Sheets that contain tungsten screened for a target electron affinity

We look for a crystal with an electron affinity of 3.953 eV, within 0.060 eV, among 12 sheets that contain tungsten. Candidates are calculated one at a time with rVV10, using the unnamed code. Earlier calculations give the mean nearest-neighbour distance of each candidate, as listed below.

```
candidate	form	mean nearest-neighbour distance (Å)
WMoTe3S	2 layers	2.5985
WTeSe	2 layers	2.6453
WMoTe2S2	single layer	2.5434
ZnWO4	single layer	1.8687
W2MoS6	single layer	2.4354
WMoTe4	3 layers	2.7652
WMoSe4	2 layers	2.5685
WSe2	5 layers	2.5732
WTe2	3 layers	2.7675
Ag2WSe4	2 layers	2.4798
HfW2O8	2 layers	1.8124
WMoO6	2 layers	1.7906
```

Among sheets that contain tungsten, a larger mean nearest-neighbour distance has mostly gone together with a smaller electron affinity in earlier results, and the search uses this to choose the next candidate. We start with WTe2, which gives 3.841 eV. This is too low, so the next candidate has a smaller mean nearest-neighbour distance: WMoTe4, whose mean nearest-neighbour distance is 2.7652 Å. It gives 3.988 eV. This crystal meets the requirement, and the search ends here.